The problem is to find the biaxial strain in the (001) plane at which the maximum zone-centre phonon frequency without LO shift of Mg3ZnS4 (Pm-3m) reaches 346.5 cm⁻¹, within 2.0 cm⁻¹. Calculations with PBEsol in VASP 6.6.1 are used to answer it. Runs may be carried out at -2.25, -1.5, -0.75 and 0 %, and at no other settings.

At 0 %, the initial run gives 315.3 cm⁻¹. The first run was placed at one end of the range of settings, and its result came out too low. Only settings on one side are left to try, so the search moves to -0.75 %, which gives 330.4 cm⁻¹. Drawing a straight line through the two most recent points, we expect the target at roughly -1.55 %. The closest setting we can use is -1.5 %. It gives 346.0 cm⁻¹. This agrees with the target within the tolerance, and the search concludes.